The aim is a band gap of 1.352 eV (tolerance 0.010 eV) for CdCu2SnO4 (C2/m), to be reached by adjusting the biaxial strain in the (001) plane. All runs are carried out with VASP at the HSE03 level. The geometries used here had been relaxed with PBEsol. Runs are limited to the following settings: -2, -1, 0 and +1 %.

A first calculation is made at +1 %, with the result 1.188 eV. At the outermost setting used in the first run, the value came out too low, which leaves only the settings on one side. Of these, -1 % is taken next and gives 1.355 eV. The result agrees with the target, 1.352 eV, to within the tolerance. The search is therefore stopped. From interpolation between the runs, about -0.96 % is estimated for exactly 1.352 eV.